The biaxial strain in the (110) plane at which SrWO4 (I4_1/a) attains a prescribed band gap

The biaxial strain in the (110) plane is varied until the band gap of SrWO4 (I4_1/a) lies within 0.010 eV of 4.314 eV. The band gap is obtained with WC in SIESTA 5.4.2. Before these calculations, the structures were relaxed with HSE06. Only the settings -3.6, -2.4, -1.2 and 0 % are available for calculation.

At −2.4 %, the first run yields 4.333 eV. The value is too high. The direction is not yet known, so a further run is made at 0 %. It yields 4.424 eV.

This step went the wrong way. At −3.6 %, on the opposite side, the result is 4.281 eV. The results for −3.6 % and −2.4 % lie on either side of the target of 4.314 eV. These two settings are neighbours in the available set. Both results miss the tolerance. The nearer one belongs to −2.4 % and equals 4.333 eV. The target would be reached at about −2.8 % on a straight line between them.